This memo describes a search for the biaxial strain in the (001) plane at which CoNiSi4 (P4/mmm) has a strain normal to the plane of 1.914 %, within 0.300 %. Each run is a calculation with PBEsol in VASP 6.6.1. Runs are possible at -3, -1.5, +1.5 and +3 % and at no other setting.

We start at −3 %, which gives 3.924 %. So far the result is too high. It is known that a crystal that is stretched in a plane usually gets thinner across it, and this points to −1.5 % as the next setting. That run gives 1.847 %.

That result is close enough to 1.914 %, and the search stops. Interpolation between the runs puts the exact value of 1.914 % at about −1.55 %.